The strain along [0001] under uniaxial stress at which the minimum direct gap of ZnPbSeS (P3m1) attains 0.559 eV, within 0.006 eV, was located by means of rev-vdW-DF2 calculations in Quantum ESPRESSO 7.5. Runs are available at -1.5, 0, +1.5 and +3 % and at no other settings.

We began at 0 %, which yielded 0.464 eV. With the value too low and only one run available, the direction was uncertain, so a second calculation was carried out at +3 %. It gave 0.556 eV. With this value inside the tolerance, the search was concluded.